The question is at which strain along [001] under uniaxial stress the volume per atom of ZnCdHg2Te4 (P-42m) reaches 32.32 Å³, within 0.01 Å³. I approached it with PBEsol calculations in SIESTA 5.4.2. No settings other than 0, +1, +2 and +3 % can be used for the runs.

At +1 %, the calculation gives 32.25 Å³. Because stretching a crystal usually gives it more volume, and the current value is too low, the appropriate next step is +3 %. The run there gives 32.38 Å³. Linearly, the target would be reached at about +2.1 %. The nearest setting available is +2 %, and it yields 32.32 Å³. This lies within the tolerance, so the search ends here.